**Screening of crystals of space group R3m that contain nitrogen for a target mean nearest-neighbour distance**

It is to be found which of 12 crystals of space group R3m that contain nitrogen reaches a mean nearest-neighbour distance of 1.7736 Å to within 0.0200 Å. For this, PET-OMAD-S calculations in UPET 0.3.1 are run on one candidate at a time.

Known values of the mean atomic mass are available for every candidate, as listed here.

```
candidate,mean atomic mass (u)
ScTiCN,30
ScAl2Ga2N5,31
Al2In2As3N,65
CaSnPN,51
Sc3AlInN5,35
NbWCN,76
Ti2NbN2,43
AlBPN,21
Sc2GaInN4,41
ZrSi2N4,29
B2AsN,28
Ga3In2N5,51
```

For crystals of space group R3m that contain nitrogen, it is known from earlier results that a higher mean atomic mass mostly goes with a larger mean nearest-neighbour distance. Candidates are chosen with this in mind.

A first calculation was made for Sc3AlInN5, giving 2.1958 Å. Since the result was too high, AlBPN was chosen next for its lower mean atomic mass of 21 u. A value of 1.7646 Å was obtained. With this result, the crystal sought is identified, and the search is stopped.